Finding the strain along [110] under uniaxial stress that gives Ga4AsP3 (P-43m) a target transverse strain

The task is to find the strain along [110] under uniaxial stress at which Ga4AsP3 (P-43m) has a transverse strain of -0.560 %, to within 0.050 %. The calculations use PET-MAD-S 1.6 in UPET 0.3.1. Our choice is restricted to -2.4, -1.2, +1.2 and +2.4 %, because these are the only settings at which a run can be done.

The first run, at +1.2 %, gives -0.278 %.

The current value is too high, and since a crystal that is stretched in one direction usually shrinks across it, we choose +2.4 % for the next run. It yields -0.546 %. With this, we are within the tolerance of the target, and no further runs are needed.